The strain along [001] under uniaxial stress required for NaMgAs (P4/nmm) to have a mean nearest-neighbour distance of 2.849 Å, within a tolerance of 0.002 Å, is found through a series of revPBE calculations in SIESTA. Calculations are available only at the settings -1.5, -0.75, 0, +0.75 and +1.5 %.

The search begins at 0 %, where the result is 2.842 Å.

The value obtained so far is too low. Since stretching a crystal usually moves its atoms apart, the next run uses +0.75 %, which gives 2.853 Å. The search ends without a setting that satisfies the tolerance. The results for 0 % and +0.75 %, adjacent among the available settings, bracket the target of 2.849 Å without falling within the tolerance of it. The closest result is 2.853 Å, obtained with +0.75 %. A straight line between the two results meets the target near +0.48 %.